To find the share of Hf replaced by Zr for which the mean nearest-neighbour distance of HfNiSn (half-Heusler) equals 2.5996 Å within 0.0005 Å, we run a series of LDA calculations in Quantum ESPRESSO 7.5. The calculations are limited to a fixed set of settings, namely 0, 25, 50, 75 and 100 %.

A first calculation at 50 % yields 2.5986 Å. The result lies below the target. To learn which way to go, we add a run at 75 %, which gives 2.5999 Å. That is within the tolerance, so the search stops here.